We calculate the density of states near the Fermi level of 9 crystals of space group I4mm with AM05 in VASP, one candidate at a time, until one comes within 0.01 states/eV per atom of 0.39 states/eV per atom.

We already have the mean atomic mass of all candidates. Here it is:

```
candidate,mean atomic mass (u)
ScIrSi3,64
MgGa3Pt,86
SrGa3Pt,98
AlCuSn,70
LaIrSi3,83
LaGa3Pt,109
GaCuSn,84
CdIrSi3,78
BaGa3Pt,108
```

The search draws on a trend seen in earlier results for crystals of space group I4mm: a higher mean atomic mass mostly comes with a higher density of states near the Fermi level.

Our first calculation is for LaGa3Pt, with a result of 0.45 states/eV per atom.

Too high, so we pick a candidate with a lower mean atomic mass. SrGa3Pt has 98 u and gives 0.41 states/eV per atom.

Above target. Going to a lower mean atomic mass, we calculate GaCuSn (84 u) and get 0.39 states/eV per atom.

That matches 0.39 states/eV per atom within the tolerance, so this crystal is the one, found after three runs.